We have 12 crystals that contain carbon and want one with a formation energy of −0.6265 eV/atom, give or take 0.0600 eV/atom. The formation energy is obtained from PBE calculations in GPAW, for one candidate after another. The volume per atom of each candidate is known from earlier calculations and is listed below.

```json
[
  {"candidate": "TaNb4CN4 (P-6m2)", "volume per atom (Å³)": 11.0},
  {"candidate": "Cu3TeC (Pmmm)", "volume per atom (Å³)": 15.7},
  {"candidate": "Ta4C5 (I4/m)", "volume per atom (Å³)": 12.1},
  {"candidate": "WMo2C3 (P-6m2)", "volume per atom (Å³)": 10.4},
  {"candidate": "Si6GeC (Cm)", "volume per atom (Å³)": 18.2},
  {"candidate": "TaNbC2 (Imma)", "volume per atom (Å³)": 11.2},
  {"candidate": "Ti4AlGeC2 (P-6m2)", "volume per atom (Å³)": 13.7},
  {"candidate": "Si2CO6 (C2)", "volume per atom (Å³)": 10.7},
  {"candidate": "Si3GePb2C6 (P31m)", "volume per atom (Å³)": 13.3},
  {"candidate": "Cd3Sn3B2C2 (P-6m2)", "volume per atom (Å³)": 18.2},
  {"candidate": "LaB2C2 (P4/mbm)", "volume per atom (Å³)": 11.6},
  {"candidate": "Hf6AlSiC4 (P-6m2)", "volume per atom (Å³)": 15.1}
]
```

The choice is guided by what earlier results show for crystals that contain carbon, namely that a larger volume per atom mostly comes with a higher formation energy.

We calculate Si6GeC first and obtain 0.1707 eV/atom.

That is too high, so next we take a crystal with a smaller volume per atom: Cu3TeC, whose volume per atom is 15.7 Å³. It gives 0.5296 eV/atom.

Contrary to the rule of thumb, Cu3TeC takes us further from the target. The volume per atom is clearly not the only factor, and the search goes on. To bring the value down, we pick LaB2C2, whose volume per atom of 11.6 Å³ is smaller. This yields −0.4884 eV/atom.

From a straight line through the last two results, the target should lie at a volume per atom of about 11.0 Å³. Among the remaining crystals, TaNb4CN4 is closest with 11.0 Å³. Its result is −0.9937 eV/atom.

The linear estimate from the last two results places the target near a volume per atom of 11.4 Å³. The closest remaining candidate is TaNbC2, at 11.2 Å³, which yields −0.6482 eV/atom.

Since the result lies within the tolerance, this is the crystal sought and no further candidates need checking.